Among 16 films that contain mercury, which one reaches an electron affinity of 4.47 eV, within 0.04 eV? Calculations with HSE06 in VASP go through them one at a time. The geometries come from an earlier relaxation with PBEsol. Each candidate's band gap is available from earlier work, summarised here:

```
candidate	crystal structure	film	band gap (eV)
Cd2Hg3Te4Se(100)	Imm2	9.1 Å	1.56
ZnCdHgSe3(11-20)	P3m1	4.2 Å	2.62
Hg2SeS(010)	Cm	10.6 Å	1.47
MgZnHgTe3(11-20)	P3m1	6.7 Å	2.29
Hg2TeSe(110)	–	9 Å, Te at the surface	1.17
CdHg2Te3(010)	–	14 Å, Te at the surface	1.27
Mg3Hg2SeS4(11-20)	R3m	6.2 Å	2.62
Hg3Te2Se(11-20)	P3m1	4.5 Å	1.92
Hg5TeSe4(100)	I-4m2	8.8 Å	1.16
CdHg2Se3(11-20)	P3m1	4.3 Å	2.16
ZnHgSeS(11-20)	P3m1	8.0 Å	2.20
Zn2Hg2SeS3(11-20)	–	8 Å, Se at the surface	2.38
HgSe(11-20)	wurtzite	8.7 Å	1.47
Cd2HgSeS2(11-20)	P3m1	6.3 Å	2.28
CdHgTeS(11-20)	R3m	6.6 Å	1.81
Zn3Hg3Se4S2(100)	–	11 Å, S at the surface	1.86
```

In earlier results for films that contain mercury, a smaller electron affinity mostly came with a larger band gap, so the band gap serves as a guide. For the first candidate, CdHgTeS(11-20), the calculated electron affinity is 4.06 eV. Below target. Next is Hg2TeSe(110), chosen for its smaller band gap (1.17 eV), and it gives 4.05 eV. The result for Hg2TeSe(110) moved away from the target, against the rule of thumb, so band gap is not all that counts. The search goes on. Since the value falls short, we turn to Hg5TeSe4(100), with a smaller band gap of 1.16 eV. The result is 4.44 eV. This crystal meets the target, so the search is done.